Determination of the share of Ti replaced by Hf required for a target Grüneisen parameter in TiB2 (P6/mmm)

For TiB2 (P6/mmm), the share of Ti replaced by Hf required to bring the Grüneisen parameter to 1.378, within 0.005, was established by a series of PBEsol calculations with VASP. The available settings are restricted to 0, 25, 50, 75 and 100 %.

The search was started at 0 %, where 1.284 was found. The first run was performed at an end of the range of settings and fell short of the target. The remaining candidates therefore lay on one side only, and the calculation was repeated with 50 %, giving 1.334. Linear estimation from the last two runs gives approximately 94 %. The calculation was therefore performed at 100 %, the nearest setting available, and gave 1.377. The deviation from the target of 1.378 is smaller than the tolerance, and the search was stopped at this point.

A complete list of the runs, given in the order of execution, is provided in the table below.

| share replaced (%) | Grüneisen parameter at 300 K |
|---|---|
| 0 | 1.284 |
| 50 | 1.334 |
| 100 | 1.377 |